For Ta2WB6 (R-3m), we seek the strain along [11-20] under uniaxial stress at which the uniaxial stress comes to -5.11 GPa within 1.00 GPa, using MS-PBEl calculations in VASP. Calculations are available only at -2, -1, +1 and +2 %, so the answer must be chosen from these settings.

The search begins at +2 % with a value of 9.29 GPa.

The value so far is too high. Since more stretching needs more tensile stress, the next run uses +1 %, which gives 4.84 GPa.

The last two points, joined by a straight line, meet the target at roughly -1.2 %. The closest available setting is -1 %, with a result of -5.17 GPa.

With this result inside the tolerance, the search stops.